13 crystals of space group R3 are candidates. Target band gap: 3.501 eV, within 0.200 eV. Each is calculated in turn with PBE in CP2K 2026.2. Geometries come from an earlier relaxation with r2SCAN. Known mean atomic mass of the candidates:

```
candidate	mean atomic mass (u)
Zn2SiSnO6	37.35
LiTiSnBiO6	47.85
MgCdSn2O6	47.01
Pd4Sb4TeSe3	106.44
La2ScInO6	53.36
Mg2GeSnO6	33.59
LaYScAlO6	39.57
ScAl2InO6	30.97
MgCdSiGeO6	33.34
Ru4Si3Ge	70.15
Cr4Se3S3	54.11
Zn3Se2S	64.36
MgHfCdGeO6	48.38
```

Among crystals of space group R3, a higher mean atomic mass has mostly gone with a smaller band gap in earlier results. The choice follows this.

1. Cr4Se3S3 first: 0.254 eV.
2. The value lies below the target, and a candidate with a lower mean atomic mass is taken: ScAl2InO6 (30.97 u), which gives 3.487 eV.

This crystal lies within tolerance of the target, and the search is complete.